### A search among crystals of space group Cmmm that contain fluorine for a given formation energy

Among 16 crystals of space group Cmmm that contain fluorine, the target is a formation energy of -3.8168 eV/atom to within 0.0800 eV/atom. Calculations use PET-MAD-S 1.6 in UPET and treat one candidate at a time. Known values of mean atomic mass for all candidates:

```
candidate   mean atomic mass (u)
AgBiF4                      65.5
Cs3RbF4                     70.0
AgPF4                       35.8
Li2YTe2F                    62.8
ZnHgF4                      57.0
Cd2SnF6                     50.8
Na2YTe2F                    68.2
MgCdF4                      35.5
Mg3PbF8                     36.0
BeCdF4                      32.9
Ca3BeF8                     23.4
Sc2InF9                     31.3
K2YTe2F                     73.5
ZnCdF4                      42.3
Tl6SiGeF14                  72.4
RbNa3F4                     28.8
```

The search draws on a trend seen earlier for crystals of space group Cmmm that contain fluorine: a higher mean atomic mass mostly comes with a higher formation energy.

The search begins with AgPF4, which gives -1.5763 eV/atom.

That is too high, so a crystal with a lower mean atomic mass comes next: Ca3BeF8, with a mean atomic mass of 23.4 u. It gives -3.7782 eV/atom.

With this result the crystal in question is found, after two runs.